Identification of a crystal with a specified elastic constant C44 among crystals of space group I-4m2

Among 11 crystals of space group I-4m2, one with an elastic constant C44 of 85.9 GPa, within 5.0 GPa, is sought. The elastic constant C44 is calculated for one candidate at a time at the PET-OMat-S level with UPET 0.3.1.

Values of the volume per atom from earlier calculations are given below for all candidates.

```
candidate   volume per atom (Å³)
Ta2Nb2CN2                  12.26
Si6PbC7                    11.44
CaFeCoP2                   14.39
FeCoNi2                    11.02
AlGa2In2N5                 13.11
CaMnFeP2                   14.71
Be4CdTe5                   25.12
Mg5TeS4                    25.09
Al3As2N                    18.17
CaCoNiGe2                  16.55
MgCd4Te5                   35.99
```

For crystals of space group I-4m2, it is known from earlier results that the elastic constant C44 is mostly lower where the volume per atom is larger. This relation is applied when candidates are chosen.

Al3As2N is calculated first and gives 69.2 GPa. As the result is too low, CaCoNiGe2 is calculated next, its volume per atom of 16.55 Å³ being smaller. It yields 54.2 GPa. Against the rule of thumb, CaCoNiGe2 gives a value further from the target. The volume per atom is therefore not the only relevant factor, and further candidates are examined. As the result is too low, Ta2Nb2CN2 is calculated next, its volume per atom of 12.26 Å³ being smaller. It yields 151.6 GPa. Taking a straight line through the preceding two results, a volume per atom near 15.15 Å³ is predicted. Among the remaining crystals, CaMnFeP2 (14.71 Å³) is nearest and yields 84.9 GPa. This result is within the tolerance, so this crystal was identified as the one sought.